# The pressure at which C (diamond) reaches the wanted density

We looked for the pressure that brings the density of C (diamond) to 3.65 g/cm³, with a tolerance of 0.01 g/cm³, using non-SCC DFTB in DFTB+ 25.1. The calculations could be done at 0, 5, 10, 15 and 20 GPa only.

We started at 10 GPa and got 3.58 g/cm³. Our current value is too low. From physics we expect that pressure raises the density. Following that, we chose 15 GPa, and it gave 3.61 g/cm³. A linear estimate based on the last two runs gives about 21.7 GPa. We ran 20 GPa, as close to that as possible, and obtained 3.65 g/cm³. This is close enough to 3.65 g/cm³, and we are done after three runs.